We search 13 crystals that contain indium for one with a band gap of 0.73 eV, within 0.06 eV. Each candidate is calculated separately with PBEsol in VASP. For each candidate, the volume per atom is known from earlier calculations:

| candidate | volume per atom (Å³) |
|---|---|
| In2NiO4 (spinel) | 12.587 |
| In2CdSnAs3P (P1) | 27.413 |
| AlGa2In3P6 (Cm) | 22.741 |
| ScAl2InN4 (Aem2) | 12.467 |
| MgScInC (P-6m2) | 18.388 |
| Sr4Al3InSn4 (P3m1) | 28.360 |
| In4Sb2AsP (Pm) | 30.597 |
| Al2GaIn2As3P2 (Pm) | 23.800 |
| Al2In2BAs5 (R3m) | 23.111 |
| In5B3N8 (Cmm2) | 11.197 |
| ScZn2InO5 (P6_3/mmc) | 12.508 |
| Y4InN5 (Immm) | 13.988 |
| Y2Sc2InN5 (P1) | 12.750 |

Earlier results for crystals that contain indium show that a larger volume per atom mostly goes with a smaller band gap. This guides the choice. For In4Sb2AsP, the first candidate, the band gap is 0.00 eV. That falls short. A smaller volume per atom should help, so we take Al2In2BAs5 with 23.111 Å³. It yields 0.00 eV. This is too low, so we pick a crystal with a smaller volume per atom: MgScInC, at 18.388 Å³. It gives 0.00 eV. Too low. Next is ScAl2InN4, whose volume per atom is smaller, at 12.467 Å³. The result is 2.30 eV. The value is above the target. We move to a larger volume per atom and try Y4InN5 (13.988 Å³), which gives 0.66 eV. The linear estimate is a volume per atom of about 13.923 Å³. The closest remaining candidate is Y2Sc2InN5, at 12.750 Å³, which gives 0.70 eV. This crystal fits, and the search is done after six runs.